This search looks for the number of layers that brings the ionisation energy of ZrS2 (CdI2 type) to 6.316 eV, with a tolerance of 0.003 eV, using RPBE calculations run in SIESTA. The crystal structures used here had been relaxed beforehand with PBE+D3(BJ). The calculations are restricted to the following settings: 1, 2, 3 and 4 layers.

At 1 layer, the starting point, the result is 6.345 eV.

The starting setting was at one end of the range, and the value it produced is too high. This leaves only settings on one side to try. We therefore continue with 2 layers, which yields 6.314 eV. The result is close enough to the target of 6.316 eV, and the search stops after two runs.